The goal was to identify which of 9 films with (10-10) faces that contain copper has a work function of 5.235 eV to within 0.030 eV. For this purpose, the work function was calculated with LDA in VASP, one candidate after another. The following table gives, for each candidate, the mean nearest-neighbour distance known from earlier calculations.

```
candidate,crystal structure,film,mean nearest-neighbour distance (Å)
Cu3PtSn2(10-10),–,"11 Å, Pt at the surface",2.46
CuO(10-10),wurtzite,5.4 Å,1.80
CuPtSn2(10-10),P-3m1,7.0 Å,2.60
AlCu3Sn2(10-10),–,"11 Å, Al at the surface",2.50
NiCu(10-10),R-3m,3.5 Å,2.35
CuPd(10-10),–,"9 Å, Cu at the surface",2.49
CuSn(10-10),NiAs type,7.1 Å,2.51
LiCu2Sn(10-10),P6_3/mmc,10.9 Å,2.44
Cu3PdSn2(10-10),–,"11 Å, Pd at the surface",2.46
```

The choice of candidates was guided by earlier results for films with (10-10) faces that contain copper, in which a larger mean nearest-neighbour distance mostly goes together with a smaller work function. The search started with AlCu3Sn2(10-10), whose work function comes out as 4.402 eV. As the value lies below the target, the search continued with NiCu(10-10), which has a smaller mean nearest-neighbour distance of 2.35 Å and gives 5.229 eV. Its value matches the target of 5.235 eV within the tolerance, so this is the crystal that was sought.